A target minimum direct gap among crystals of three elements

The aim is to find which of 12 crystals of three elements has a minimum direct gap of 6.4 eV to within 0.2 eV. Candidates are taken one at a time and calculated with HSE06@PBE in GPAW 26.7.0. We took the structures as relaxed with PBE+D3(BJ) and did not relax them again. The mean atomic mass is known beforehand for all candidates and is given in the following table.

| candidate | structure | mean atomic mass (u) |
|---|---|---|
| Sb2TeSe2 | R-3m | 105.81 |
| ZrSeS | P2/m | 67.42 |
| ZrHfI8 | P2 | 128.49 |
| SrPbF4 | P4/nmm | 61.80 |
| ZnHg2S3 | C2 | 93.79 |
| YAlO3 | R3m | 32.78 |
| AlHO2 | Pnnm | 15.00 |
| ZnCd2Cl6 | P-3m1 | 55.88 |
| In2Se2S | Cm | 83.93 |
| Hf4Se5S3 | Cm | 100.42 |
| Sn4Se3S5 | Pm | 72.67 |
| ZrHf3S8 | P2/m | 73.60 |

In crystals of three elements, as earlier results show, the minimum direct gap mostly decreases as the mean atomic mass becomes higher. This served as our guide in the search. For In2Se2S, the first candidate, the calculated minimum direct gap is 1.3 eV. The result is below the target. We therefore pick AlHO2, whose mean atomic mass is lower at 15.00 u, and obtain 7.9 eV. The next candidate is chosen with a straight line through the last two results, which meets the target at a mean atomic mass of about 30.67 u. This is closest to YAlO3 (32.78 u), which gives 3.7 eV. After three runs, the search ends without a match. The results so far and the rule that guided the search both point to a wanted crystal with a mean atomic mass between 15.00 u and 32.78 u, but none of the candidates not yet tried falls in that range. The closest result was that of AlHO2, at 7.9 eV.